At which pressure does the lattice parameter a of ZnSnS2 (P-6m2) come to 3.8307 Å, within 0.0020 Å? We answer this with rev-vdW-DF2 calculations in VASP 6.6.1. The search is limited to the settings 0, 0.5, 1 and 1.5 GPa.

A run at 0 GPa comes first. It returns 3.8421 Å.

The value so far is too high. We know that pressure usually shortens the lattice parameters. The next setting is therefore 1 GPa. It gives 3.8193 Å.

The linear estimate from the last two runs is about 0.50 GPa. We run the nearest setting, 0.5 GPa. The result is 3.8306 Å.

The target of 3.8307 Å is met within the tolerance. The search stops here.